## Reaching a target minimum direct gap for ZnAlInTe2S2 (C2) by varying the biaxial strain in the (100) plane

At which biaxial strain in the (100) plane does the minimum direct gap of ZnAlInTe2S2 (C2) reach 1.345 eV, within 0.009 eV? We answer this with r2SCAN calculations in VASP. The calculations are limited to a fixed set of settings, namely -1.6, -0.8, 0, +0.8 and +1.6 %.

We start at 0 %, which gives 1.406 eV. This is too high, and a single run does not show which way to go, so a second run follows at +1.6 %. It gives 1.318 eV.

From a linear estimate based on the last two runs, the target lies at about +1.11 %. Running at +0.8 %, the nearest available setting, yields 1.363 eV. This search finds no suitable setting. The closest result is 1.363 eV, from +0.8 %, and it belongs to the neighbouring pair +0.8 % and +1.6 %, whose results lie on either side of the target of 1.345 eV without either being within the tolerance. A straight line between them reaches the target at roughly +1.12 %.

The table below lists all of these runs in the order in which they were made.

```
strain (%)  minimum direct gap (eV)
0                             1.406
1.6                           1.318
0.8                           1.363
```